## Crystals of four elements selected by their minimum direct gap

Using LDA in GPAW 26.7.0, we calculate the minimum direct gap of 11 crystals of four elements one at a time until one reaches 3.543 eV, within 0.100 eV. Before these calculations, the crystal structures had been relaxed with r2SCAN+D3(BJ).

For every candidate, the mean atomic mass is known in advance and is given in the following table.

| candidate | structure | mean atomic mass (u) |
|---|---|---|
| Na2CdCl2F2 | P4/mmm | 38.2 |
| Bi2As4Te8Se | Cm | 121.2 |
| WMoSe2S2 | P-6m2 | 83.6 |
| Mg2In2Te2Se3 | P-3m1 | 85.6 |
| FeSn2C6N6 | P-3 | 30.0 |
| Ga3In3Se4S2 | Cm | 77.8 |
| Cu2WP2Cl2 | Fmm2 | 63.4 |
| WMoSe2S2 | P-3m1 | 83.6 |
| Zr2HfSe3S3 | P3m1 | 77.1 |
| As4TeSeS4 | Imm2 | 63.4 |
| Ga4TeSeS2 | Cm | 68.7 |

Within crystals of four elements, earlier results link a higher mean atomic mass to a smaller minimum direct gap in most cases, which offers a guide for the search.

1. The first candidate is As4TeSeS4, and its minimum direct gap comes out as 1.515 eV.
2. Being below the target, this result leads us to FeSn2C6N6, which has a lower mean atomic mass of 30.0 u. The calculation returns 3.480 eV.

The search thus ends with this crystal, which matches the target of 3.543 eV within the tolerance. In total it took two runs.